Matching a set change in volume per atom within a group of point defects in crystals that contain selenium

This search covers 12 point defects in crystals that contain selenium. The goal is a change in volume per atom of -1.2 %, within 0.1 %. Candidates are calculated one at a time with r2SCAN+D3(BJ)-ATM in the unnamed plane-wave code.

Previous calculations provide the distance to the site's neighbours for all candidates. They are listed in the following table.

| candidate | crystal structure | defect | mean distance to neighbours (Å) |
|---|---|---|---|
| Cd2Hg3Te3Se2 | Cm | Sb-doped, cell of 30 atoms | 2.732 |
| WSeS | P3m1 | P-doped, cell of 48 atoms | 2.424 |
| ZrHfTe2Se2 | P3m1 | 25% Bi | 3.154 |
| In5AgSe4S4 | P-42m | Al-doped, cell of 28 atoms | 2.351 |
| Li2CdGeSe4 | I-42m | In-doped, cell of 40 atoms | 2.637 |
| Y4TeSe2 | R-3m | 12.5% P | 2.755 |
| Mg3Cd3Se5S | P3m1 | Cl-doped, cell of 48 atoms | 2.744 |
| TiSe2 | CdI2 type | Bi-doped, cell of 27 atoms | 2.950 |
| Mo4Se3S5 | P3m1 | As-doped, cell of 36 atoms | 2.527 |
| WMo3SeS7 | P3m1 | P-doped, cell of 48 atoms | 2.413 |
| InAg2BSe4 | I-4 | P-doped, cell of 32 atoms | 1.936 |
| Pt5Te2Se8 | P-3m1 | S-doped, cell of 45 atoms | 2.462 |

For point defects in crystals that contain selenium, earlier results link two properties. A larger distance to the site's neighbours mostly comes with a larger change in volume per atom. We pick candidates with this in mind. The first candidate is ZrHfTe2Se2 with 25% Bi. Its change in volume per atom comes out as -0.5 %. The result is above the target. The next candidate should have a smaller distance to the site's neighbours. We take Bi-doped TiSe2, whose distance to the site's neighbours is 2.950 Å. It gives 1.1 %. Bi-doped TiSe2 did not behave as the rule of thumb predicts. Its result moved away from the target. The distance to the site's neighbours is only a rough guide. We go on. We are above the target. Next is P-doped InAg2BSe4, with a smaller distance to the site's neighbours of 1.936 Å. Its result is -1.2 %. This crystal meets the tolerance. The search ends after three runs.